Calculations with PET-MAD-S 1.6, performed in UPET, are used to locate the pressure at which CsRbPb2I6 (P4/mmm) has a volume per atom of 40.375 Å³, within 0.500 Å³. Calculations are available only at the following settings: 0, 1.5, 3, 4.5 and 6 GPa.

The first run, at 0 GPa, gives 50.872 Å³. It is well established that pressure lowers the volume per atom. As the current result was too high, the setting 1.5 GPa was the sensible next choice, and it returned 46.981 Å³. The two latest results, joined by a straight line, suggest about 4.0 GPa. At 4.5 GPa, the closest available value, the calculation gives 42.270 Å³. A straight line through the last two runs reaches the target at about 5.7 GPa. The nearest available setting is 6 GPa, which gives 40.663 Å³. The result falls within the tolerance, which concludes the search.